**Selection of a crystal by band gap from crystals that contain chlorine**

Which of 8 crystals that contain chlorine has a band gap of 0.44 eV, within 0.10 eV, is determined with rev-vdW-DF2 in Quantum ESPRESSO, the band gap being calculated for one candidate at a time. Earlier calculations give the following values of the formation energy for the candidates.

\begin{tabular}{lrr}
\hline
candidate & structure & formation energy (eV/atom) \\
\hline
AuCl & I4/mmm & 0.0236 \\
SnPbCl4 & C2/m & -1.2066 \\
PdBrCl & P2/c & -0.5297 \\
CuSn2SbCl8 & P4mm & -0.7699 \\
CdPbSbCl & P3m1 & -0.1692 \\
ZrHfBrCl5 & Cm & -1.8568 \\
PN2Cl & P3m1 & 0.6611 \\
BaSnCl4 & R-3m & -1.9565 \\
\hline
\end{tabular}

Earlier results for crystals that contain chlorine indicate that a higher formation energy mostly comes with a smaller band gap, and the candidates are chosen with this in mind.

A band gap of 2.43 eV is obtained for the first candidate, SnPbCl4.

The value lies above the target. The next candidate, AuCl, has a higher formation energy (0.0236 eV/atom) and yields 0.00 eV.

A formation energy of about -0.1992 eV/atom is estimated for the target by a straight line through the last two points. CdPbSbCl, with -0.1692 eV/atom, comes nearest and yields 0.00 eV.

As the value is too low, PdBrCl is calculated next, its formation energy being lower at -0.5297 eV/atom. The result is 0.41 eV.

The target value of 0.44 eV is reached with this crystal, after four runs in total.